Target: minimum direct gap of 7.5 eV (tolerance 0.2 eV). Candidates: 14 crystals of space group I-4m2. Method: SCAN, VASP 6.6.1, one candidate per run. Earlier calculations give the following mean nearest-neighbour distance for each candidate.

```
candidate	mean nearest-neighbour distance (Å)
Si4Ge5Sn	2.4324
Al3Ga2P5	2.3624
KAlF4	1.8620
Al2InP3	2.4003
KScF4	2.0464
AlIn2P3	2.4605
Al2InSb3	2.7000
Si5Ge	2.3597
GaIn2P3	2.4642
Al2BAsP2	2.2325
Si5Sn	2.4032
Al2GaAsP2	2.3824
ZrTiO4	1.9842
KInF4	2.1033
```

Among crystals of space group I-4m2, a larger mean nearest-neighbour distance has mostly gone with a smaller minimum direct gap in earlier results, and the search uses this.

Candidate 1: Al3Ga2P5, result 1.9 eV. Too low. Next candidate with a smaller mean nearest-neighbour distance: KAlF4 (1.8620 Å), result 7.5 eV. Search complete: this crystal meets 7.5 eV.